Using PBEsol in VASP 6.6.1, the density is calculated for candidates from a set of 10 crystals of space group P-4c2, one after another, until one reaches 8.97 g/cm³ within 0.30 g/cm³. For all candidates, the mean atomic mass is available in advance, as shown below.

| candidate | mean atomic mass (u) |
|---|---|
| Ru2Si3 | 57.28 |
| Fe2Si3 | 39.19 |
| Co2Pb3 | 147.89 |
| Ru2Ge3 | 84.01 |
| Co2Sn3 | 94.80 |
| Ga3Co2 | 65.41 |
| Ru2Sn3 | 111.65 |
| Os2Si3 | 92.94 |
| Co2Si3 | 40.42 |
| Ru2Pb3 | 164.75 |

Among crystals of space group P-4c2, a higher mean atomic mass has mostly gone with a higher density in earlier results, and the search makes use of this.

The first calculation is made for Ru2Sn3 and yields 9.85 g/cm³.

The value exceeds the target. The next choice is Os2Si3, which has a lower mean atomic mass of 92.94 u, and the calculation gives 11.04 g/cm³.

The result for Os2Si3 moved away from the target, against the rule of thumb, so the mean atomic mass is not the only factor that matters. The search continues. Because the last result is too high, the search moves to a crystal with a lower mean atomic mass, namely Ru2Si3 (57.28 u). The result is 6.98 g/cm³.

A straight line through the last two results places the target at a mean atomic mass of about 74.76 u. Of the remaining candidates, Ru2Ge3 comes nearest, with 84.01 u, and it gives 9.26 g/cm³.

This crystal meets the target of 8.97 g/cm³ within the tolerance, and the search ends after four runs.